**Finding the strain along [100] under uniaxial stress that gives Al2Ga2AsN3 (Pm) a wanted transverse strain**

Question: at what strain along [100] under uniaxial stress is the transverse strain of Al2Ga2AsN3 (Pm) equal to 0.26 %, within 0.05 %? Method: PET-OMAD-S calculations with UPET. Keep in mind that runs can be done at -2, -1, +1 and +2 % and nowhere in between.

The search begins at +2 %, which gives −0.49 %. So far the result is too low. We know that a crystal that is stretched in one direction usually shrinks across it, so we move to −1 % and get 0.25 %. 0.25 % at −1 % meets the target. In total we needed two runs.